### Which of the crystals of the Cu3Au type has the wanted formation energy

Target: a formation energy of -0.398 eV/atom, within 0.020 eV/atom. Candidates: 10 crystals of the Cu3Au type. Each is calculated in turn with revPBE, using SIESTA 5.4.2.

From earlier calculations, the candidates have the following mean nearest-neighbour distances:

\begin{tabular}{lr}
\hline
candidate & mean nearest-neighbour distance (Å) \\
\hline
LuMg3 & 3.2820 \\
CaSn3 & 3.4294 \\
CaTl3 & 3.5255 \\
Sr3Ca & 4.0976 \\
Pd3Ir & 2.7811 \\
CaBi3 & 3.5920 \\
LaPb3 & 3.5797 \\
Al3In & 3.0149 \\
CaPb3 & 3.5707 \\
PdIr3 & 2.7548 \\
\hline
\end{tabular}

The choice uses a trend from earlier results for crystals of the Cu3Au type: where the mean nearest-neighbour distance is larger, the formation energy is mostly lower.

The first candidate is CaPb3. Its formation energy comes out as -0.338 eV/atom. The result is above the target. A larger mean nearest-neighbour distance is needed, so CaBi3 (3.5920 Å) comes next and gives -0.389 eV/atom. The target of -0.398 eV/atom is met by CaBi3, at -0.389 eV/atom.